For CoPtO2 (R-3m), the density should reach 11.397 g/cm³, give or take 0.030 g/cm³. The setting varied is the biaxial strain in the (0001) plane, and each run uses PET-MAD-S 1.6 in UPET 0.3.1. Runs are available only at the following settings: -1.2, 0, +1.2 and +2.4 %.

The first calculation is done at 0 % and comes out at 11.647 g/cm³. Going to +2.4 % is the natural next step, because the value is too high and stretching a crystal usually lowers its density. The run at +2.4 % gives 11.188 g/cm³. A straight line through the last two runs reaches the target at about +1.3 %. The nearest available setting is +1.2 %, which gives 11.404 g/cm³. This result is close enough to the target of 11.397 g/cm³, and the search stops after three runs.